## Solution: choosing the biaxial strain in the (0001) plane that gives LuAlO3 (R3m) its wanted band gap

The task is to find the biaxial strain in the (0001) plane at which LuAlO3 (R3m) has a band gap of 6.373 eV, within 0.010 eV. The runs use PBE0@PBE in GPAW 26.7.0. All structures come from an earlier relaxation with PBE, a different method. At settings other than -3, -2, -1 and 0 %, no runs are possible.

Run one is made at 0 % and gives 6.180 eV. Result of the first run: too low, at an extreme setting. That leaves the settings on one side only. Next: −1 %, which gives 6.271 eV. By a linear estimate from the last two runs, the target lies near −2.1 %. The closest setting available, −2 %, gives 6.375 eV. Here the result meets the target of 6.373 eV within the tolerance, and the search is finished.